# Finding a chosen mean nearest-neighbour distance among crystals of space group P-6m2

Question: which of 10 crystals of space group P-6m2 has a mean nearest-neighbour distance of 2.519 Å, within 0.030 Å? The mean nearest-neighbour distance is calculated for one candidate at a time, with AM05 in VASP.

Already available for all candidates is the mean atomic mass:

| candidate | mean atomic mass (u) |
|---|---|
| Au2SnBi | 180.41 |
| Al2CO | 20.49 |
| ZrTiN2 | 41.78 |
| Na2LiCuS2 | 30.10 |
| Sc3Mn3Sn2 | 67.14 |
| Cu3Au | 96.90 |
| Pt2SnBi | 179.46 |
| In2Ni3Cu | 78.21 |
| LiNbNCl | 37.33 |
| InBiS2 | 96.98 |

Choice of candidate uses a trend from earlier results: among crystals of space group P-6m2, those with a higher mean atomic mass mostly have a larger mean nearest-neighbour distance.

Run 1 is Pt2SnBi. Result: 2.737 Å.

The result is above target. Next comes InBiS2, whose mean atomic mass is lower at 96.98 u, and it gives 2.725 Å.

To bring the value down, Sc3Mn3Sn2 is chosen (mean atomic mass 67.14 u, lower). Result: 2.888 Å.

Contrary to the guide, Sc3Mn3Sn2 gives a result further from the target. The search goes on with the mean atomic mass as a rough pointer only. Since the value is too high, a crystal with a lower mean atomic mass is chosen next. This is Na2LiCuS2, with 30.10 u, and it gives 2.523 Å.

That matches. Search done after four runs.